### ZrGeO4 (I-4m2): the pressure required for a given change in volume per atom

Calculations with PET-OMat-S in UPET were used to find the pressure at which ZrGeO4 (I-4m2) has a change in volume per atom of -4.350 %, within 0.200 %. The settings at which runs are possible are limited to 2, 4, 6 and 8 GPa.

The search was started at 6 GPa, where -3.275 % was obtained.

Too high a value was obtained, and one run does not show which way to go. A second run at 8 GPa gave -4.250 %. This agrees with the target of -4.350 % within the tolerance. In total, two runs were made.